Search over 11 crystals of two elements for a bulk modulus of 222 GPa, within 7 GPa. Method: MACE-MPA-0+D3(BJ). Program: MACE. One candidate per run.

The table below gives the volume per atom of every candidate. These values come from earlier calculations.

```
candidate           volume per atom (Å³)
HfO2 (Pca2_1)                       11.1
ZnSe (wurtzite)                     22.9
SiO2 (P3_121)                       12.6
SrO (rock salt)                     17.1
ZnO (zinc blende)                   12.2
OsAs2 (Pnnm)                        16.8
CdS (zinc blende)                   25.3
HfO2 (fluorite)                     10.7
CaS (rock salt)                     22.5
CdO (zinc blende)                   16.7
CdSe (zinc blende)                  28.9
```

For crystals of two elements, earlier results indicate that the bulk modulus is mostly lower where the volume per atom is larger. The search uses this to decide which candidate to try.

ZnSe is calculated first. It gives 67 GPa.

Too low. Next is a crystal with a smaller volume per atom, HfO2 (fluorite) at 10.7 Å³. Result: 259 GPa.

The last two results, joined by a straight line, point to a volume per atom of about 13.1 Å³. SiO2, at 12.6 Å³, is the closest left. It gives 38 GPa.

A linear estimate from the last two results gives a volume per atom of about 11.0 Å³. The nearest candidate left is HfO2 (Pca2_1) (11.1 Å³). Result: 222 GPa.

That matches 222 GPa. Search done after four runs.